# A search of crystals of four elements for a prescribed maximum zone-centre phonon frequency without LO shift

Among 13 crystals of four elements, we seek a crystal whose maximum zone-centre phonon frequency without LO shift equals 428.7 cm⁻¹ to within 20.0 cm⁻¹. Candidates are calculated one after the other with PBEsol, using the unnamed code. For each candidate, the table below gives the bulk modulus obtained in previous calculations.

| candidate | structure | bulk modulus (GPa) |
|---|---|---|
| NaMoSO | R3m | 101.58 |
| Mg2GaIn3O8 | R-3m | 146.46 |
| Al3PtRhRu | P4mm | 212.73 |
| CdHgTeS | R3m | 47.57 |
| HfAlWC | P-6m2 | 184.66 |
| Al2Ga4As3P3 | Pm | 77.64 |
| Ga5SbAs3P | R3m | 66.36 |
| ZrTiNb2N4 | I-4m2 | 307.22 |
| ZnHgTeSe | P3m1 | 47.81 |
| Sr2LaRuO6 | R-3 | 126.69 |
| TiRuWC | P-6m2 | 277.51 |
| In3AgAs2Se2 | P-4m2 | 54.55 |
| SrCdSn2P4 | I-4 | 46.48 |

Within crystals of four elements, those with a higher bulk modulus have in earlier results mostly shown a higher maximum zone-centre phonon frequency without LO shift. The next candidate is chosen with this in mind.

The search begins with Mg2GaIn3O8. Its maximum zone-centre phonon frequency without LO shift is 607.3 cm⁻¹.

This is too high, so a crystal with a lower bulk modulus is taken next: Ga5SbAs3P, with a bulk modulus of 66.36 GPa. It gives 343.5 cm⁻¹.

By a linear estimate, the target corresponds to a bulk modulus of about 92.23 GPa. The candidate nearest to this, NaMoSO at 101.58 GPa, yields 510.5 cm⁻¹.

A straight line through the two latest results reaches the target at a bulk modulus near 84.33 GPa. With 77.64 GPa, Al2Ga4As3P3 is the nearest remaining candidate and gives 419.2 cm⁻¹.

This is the crystal that was looked for, and the search stops here.